The question addressed is which of 11 films that contain silicon has an electron affinity of 2.75 eV, within 0.08 eV. The electron affinity is calculated one candidate at a time with HSEsol in VASP. Prior to these calculations, all structures were relaxed with r2SCAN.

Values of band gap from earlier calculations are given below for each candidate.

```
candidate	crystal structure	film	band gap (eV)
Si5Sn(11-20)	P3m1	4.0 Å, H-capped	2.73
Si3Sn(11-20)	P3m1	6.0 Å, H-capped	2.68
HfSiSe(100)	P4/nmm	7.2 Å	0.20
Si2Ge(11-20)	P3m1	5.8 Å, H-capped	2.12
CdSiBi2(110)	I-42d	9.2 Å	0.43
SiGe(110)	zinc blende	3.9 Å, H-capped	2.85
Si2Ge2SnC(11-20)	P3m1	3.8 Å	1.18
ZnSiN2(11-20)	P3m1	7.6 Å	2.30
Ag2HgSiTe4(100)	I-42m	15.7 Å	1.18
HfSi2C3(110)	Cmc2_1	9.9 Å	1.41
MgSiAs2(110)	I-42d	8.4 Å	1.53
```

The selection is guided by a trend seen in earlier results for films that contain silicon: where the band gap is larger, the electron affinity is mostly smaller.

A first calculation was made for Si2Ge(11-20), giving 3.08 eV. That is too high, so the next candidate should have a larger band gap: Si3Sn(11-20), with a band gap of 2.68 eV. It gives 2.86 eV. The last result lies above the target, which points to a crystal with a larger band gap. SiGe(110), at 2.85 eV, produces 2.61 eV. Drawing a straight line through the last two results gives a band gap of about 2.75 eV for the target. Among those left, Si5Sn(11-20) (2.73 eV) is nearest, and it yielded 2.81 eV. Since this crystal meets the target, it is taken as the result of the search, which required four runs.